### Search among crystals of space group P3m1 for a specified band gap

This memo reports a search among 11 crystals of space group P3m1 for one with a band gap of 0.88 eV, to within 0.05 eV. Candidates are calculated one after another with PBEsol using Elk. Structures used here had been relaxed beforehand with PBE. Each candidate's mean atomic mass is available beforehand, as listed here.

| candidate | mean atomic mass (u) |
|---|---|
| In3As2P | 88 |
| CuAgCl2 | 61 |
| Ga3As2P | 65 |
| Al3As2P | 44 |
| LiAuCl2 | 69 |
| Ge3Sn | 84 |
| Al2GaSb3 | 81 |
| NiIrRu2 | 113 |
| GaInSb2 | 107 |
| HfTiWN3 | 75 |
| AlGaInP3 | 51 |

As earlier results for crystals of space group P3m1 show, a higher mean atomic mass usually means a smaller band gap. Candidates are chosen with this in mind.

The first candidate is HfTiWN3, and its band gap comes out as 0.00 eV. That is too low, so a crystal with a lower mean atomic mass is next: Al3As2P, with a mean atomic mass of 44 u. It gives 1.31 eV. A straight line through the last two results puts the target at a mean atomic mass of about 54 u. Of the remaining candidates, AlGaInP3 comes nearest (51 u), and it gives 0.91 eV. That matches the target of 0.88 eV, and the search ends after three runs.